The aim here is to find the biaxial strain in the (001) plane at which MgVPCl (P4/mmm) has a density of 3.30 g/cm³, to within 0.01 g/cm³. The runs were done with PBE in SIESTA 5.4.2. Bear in mind that we can only look at -2.25, -1.5, -0.75 and 0 %, since those are the settings for which runs can be done here.

The first run, at 0 %, gives 3.25 g/cm³.

The value so far is too low. Since stretching a crystal usually lowers its density, the next setting to try is −0.75 %, which gives 3.29 g/cm³. The search is finished: the result lies within the tolerance, reached in two runs.